### A search of crystals of space group I4mm that contain palladium for a given elastic constant C33

Among 9 crystals of space group I4mm that contain palladium, one is to be found whose elastic constant C33 equals 219.25 GPa within a tolerance of 6.00 GPa. The candidates are calculated one after another, with PET-OMat-S in UPET. Earlier calculations give the mean nearest-neighbour distance of the candidates, which is tabulated below.

```
candidate    mean nearest-neighbour distance (Å)
Fe2Co2Pd3                                 2.5573
InPdSi                                    2.7191
CoNiPd                                    2.5077
Cu2AuPdSn2                                2.6941
HfPdBi                                    2.9108
CoNi2Pd2                                  2.5606
PdWSi                                     2.5618
Co3Ni2Pd2                                 2.5106
Ni4Pd3SiGe4                               2.4343
```

Among crystals of space group I4mm that contain palladium, a larger mean nearest-neighbour distance has mostly been found to go with a lower elastic constant C33. The choice of candidates is guided accordingly.

The search is begun with HfPdBi, for which 97.92 GPa is obtained.

The value lies below the target. A candidate with a smaller mean nearest-neighbour distance is therefore needed, and Cu2AuPdSn2, with 2.6941 Å, is calculated, giving 127.10 GPa.

A value below the target calls for a crystal with a smaller mean nearest-neighbour distance. The choice falls on Co3Ni2Pd2 (2.5106 Å), which yields 228.70 GPa.

As the result is too high, Fe2Co2Pd3 is taken next, its mean nearest-neighbour distance of 2.5573 Å being larger. The calculation gives 216.44 GPa.

Since the target of 219.25 GPa is met within the tolerance, this crystal is taken as the answer.